## Search over biaxial strain in the (10-10) plane for a wanted volume per atom in WSiC2 (P3m1)

Runs with PET-MAD-S 1.6 in UPET are to find the biaxial strain in the (10-10) plane at which the volume per atom of WSiC2 (P3m1) is 11.578 Å³, within 0.030 Å³. The settings are limited to -2.4, -1.2, 0, +1.2 and +2.4 %.

Start at 0 %, giving 11.420 Å³. Value too low. Because stretching a crystal usually gives it more volume, the search moves to +2.4 %. Result: 11.774 Å³. By a linear estimate the target lies at about +1.1 %. Next run at +1.2 %, the nearest setting: 11.589 Å³. The target of 11.578 Å³ is met within tolerance, so the search stops here.